### Finding the biaxial strain in the (001) plane that gives Mg4Te3Se (Cm) its wanted minimum direct gap

We ask at which biaxial strain in the (001) plane the minimum direct gap of Mg4Te3Se (Cm) reaches 3.06 eV, within 0.01 eV, and answer this with calculations using B3LYP in VASP 6.6.1. All calculations start from structures that PBE had already relaxed. We restrict the runs to -1.5, 0, +1.5 and +3 %, and no intermediate settings are computed.

We begin at 0 % and obtain 3.28 eV. The value lies above the target. One run alone does not reveal the direction, so we try -1.5 % next and obtain 3.29 eV.

The direction of the last step is wrong. A run at +1.5 %, on the opposite side, gives 3.17 eV. Drawing a straight line through the two latest results puts the target near +4.2 %. At +3 %, the closest setting on offer, the result is 3.06 eV. This is within the tolerance of the target value, so the search ends.

For reference, the table below gives the full sequence of runs described so far.

```
strain (%),minimum direct gap (eV)
0,3.28
-1.5,3.29
1.5,3.17
3,3.06
```